**In search of the right biaxial strain in the (10-10) plane: the density of SiC (P3m1)**

Using EDIP in LAMMPS, I looked for the biaxial strain in the (10-10) plane at which the density of SiC (P3m1) equals 3.33 g/cm³ to within 0.02 g/cm³. I could only run the calculations at -3, -1.5, 0, +1.5 and +3 %, so the answer has to come from those settings.

The first calculation, at +3 %, comes out at 3.08 g/cm³. So far the value was too low. It is well established that stretching a crystal usually lowers its density, so the next setting to try was +1.5 %, and it gave 3.14 g/cm³. A straight line through the last two runs reaches the target at about −3.2 %. The nearest setting available is −3 %, and it gives 3.36 g/cm³. Since −3 % and +1.5 % bracket the target, the next run is at 0 %, in between. It gives 3.21 g/cm³. The target falls somewhere between −3 % and 0 %. At −1.5 %, between the two, I get 3.28 g/cm³. The search finishes without a match. The target of 3.33 g/cm³ falls between the results for the neighbouring settings −3 % and −1.5 %, yet both miss it by more than the tolerance. I would pick −3 %, at 3.36 g/cm³, as the closest, and a straight line between the two results crosses the target at roughly −2.4 %.

For completeness, here are all the runs described above, in the order I made them.

```
strain (%)  density (g/cm³)
3                      3.08
1.5                    3.14
−3                     3.36
0                      3.21
−1.5                   3.28
```